Reaching a target strain normal to the plane in ZrV2 (cubic Laves) by adjusting the biaxial strain in the (001) plane

At what biaxial strain in the (001) plane does the strain normal to the plane of ZrV2 (cubic Laves) come to 3.99 %, within 0.40 %? Calculations with PBEsol in the unnamed code answer this. The available settings are limited to -2.4, -1.2, +1.2 and +2.4 %.

The first calculation is done at -1.2 %. It comes out at 2.03 %.

Our current value is too low, and a crystal that is stretched in a plane usually gets thinner across it. The search therefore moves to -2.4 %, which gives 4.17 %.

The result falls within the tolerance, so the search is finished after two runs.